Sought is the biaxial strain in the (001) plane at which ScIn2Cu3O6 (C2/m) has a density of 5.904 g/cm³, within 0.010 g/cm³. Calculations with PBEsol in VASP are used. Runs are restricted to -1.2, 0, +1.2 and +2.4 %, and no other settings can be used.

At 0 %, a value of 5.815 g/cm³ is obtained. It is known that stretching a crystal usually lowers its density. With the current value too low, -1.2 % was therefore chosen next, and 5.911 g/cm³ was obtained. The target of 5.904 g/cm³ is thus met within the tolerance, and the search is concluded after two runs.